Calculations with LDA in ABINIT 10.8.3 are used to find the biaxial strain in the (0001) plane at which AlGaO3 (R3c) attains a band gap of 4.15 eV, to within 0.02 eV. Runs can be carried out at -1, -0.5, 0, +0.5 and +1 %, and at no other setting.

Starting at 0 %, the calculation returns 4.18 eV. The value is above the target, but one result cannot show how the setting should change. A second run at +0.5 % gives 4.10 eV. The search concludes without success. The target of 4.15 eV lies between the values for the adjacent settings 0 % and +0.5 %, and both miss it by more than the tolerance. The closer value, 4.18 eV, belongs to 0 %. A linear estimate puts the required setting at about +0.19 %.